One of 11 crystals of space group C2/m is wanted with a minimum direct gap of 4.401 eV, within 0.100 eV. Candidates are calculated one at a time with HISS, using the unnamed plane-wave code.

The table below gathers the mean nearest-neighbour distance of each candidate, taken from earlier calculations.

| candidate | mean nearest-neighbour distance (Å) |
|---|---|
| SnPb3S4 | 2.9316 |
| Sc2Al2InN5 | 2.0833 |
| Sc2Ga2InN5 | 2.1347 |
| SnPb3Se4 | 3.0359 |
| Y2Sc2InN5 | 2.2630 |
| AlGa2Cu3O6 | 1.8755 |
| Nb2O5 | 1.8380 |
| SnPb3Te4 | 3.2068 |
| AlGa2Ag3O6 | 1.9733 |
| Y2C3N6 | 1.4128 |
| AlGa2Au3O6 | 1.9713 |

Among crystals of space group C2/m, the mean nearest-neighbour distance and the minimum direct gap tend to move in opposite directions in earlier results, so a larger mean nearest-neighbour distance points to a smaller minimum direct gap. This helps decide where to look.

First in line is SnPb3Te4, with a calculated minimum direct gap of 0.957 eV.

The result falls short, which calls for a crystal with a smaller mean nearest-neighbour distance. The choice falls on AlGa2Au3O6, at 1.9713 Å, and the calculation gives 2.471 eV.

Being too low, the result points towards a smaller mean nearest-neighbour distance, so Y2C3N6 is tried next. Its mean nearest-neighbour distance is 1.4128 Å, and it yields 4.351 eV.

The result sits close enough to the target to settle the matter, and the search ends with this crystal after three runs.